Tuning the formation energy of TiSi3O8 (P3m1) by share of Si replaced by Sn

Target: formation energy of TiSi3O8 (P3m1) at −2.981 eV/atom ± 0.060 eV/atom. Variable: share of Si replaced by Sn. Method MACE-MPA-0, program MACE. Runs are available only at 0, 33.3, 66.7 and 100 %.

At 33.3 %: −2.602 eV/atom.

Above target, direction unknown from one point. Second run at 100 % gives −1.831 eV/atom.

Estimate by straight line: 1 %. Next run at 0 %: −2.982 eV/atom.

The result is close enough to −2.981 eV/atom. Search ends.